**A crystal with the wanted band gap among films that contain tellurium**

Using Quantum ESPRESSO with PBE, I went through 9 films that contain tellurium one at a time to find one with a band gap of 1.96 eV, within 0.08 eV. From earlier calculations, the mean nearest-neighbour distance of each candidate is already known:

```
candidate         crystal structure    film  mean nearest-neighbour distance (Å)
RbCuTe(100)                  P4/nmm   7.1 Å                                2.881
La2TeO2(101)                 I4/mmm  11.8 Å                                2.534
Cd2TeSe(11-20)                 P3m1   6.8 Å                                2.684
Pb3TeSe2(010)                  C2/m  13.4 Å                                2.946
CdPbTeSe(11-20)                 R3m   4.4 Å                                2.705
ZrTe(001)                      Pnma   3.5 Å                                2.943
LaTe(001)                 rock salt   9.7 Å                                3.152
KScTeS(11-20)                   R3m   8.1 Å                                2.721
MgZnCdTe3(11-20)               P3m1   4.5 Å                                2.681
```

Guide for the choice: in earlier results for films that contain tellurium, those with a larger mean nearest-neighbour distance mostly have a smaller band gap.

Candidate 1 is KScTeS(11-20), with a band gap of 1.60 eV. Too low. Going to a smaller mean nearest-neighbour distance, I picked MgZnCdTe3(11-20) (2.681 Å), which gives 2.32 eV. A linear estimate from the two most recent results suggests a mean nearest-neighbour distance of approximately 2.701 Å. The nearest remaining candidate is CdPbTeSe(11-20), with 2.705 Å, which yields 2.01 eV. This result fits, so this crystal is the answer and the search ends.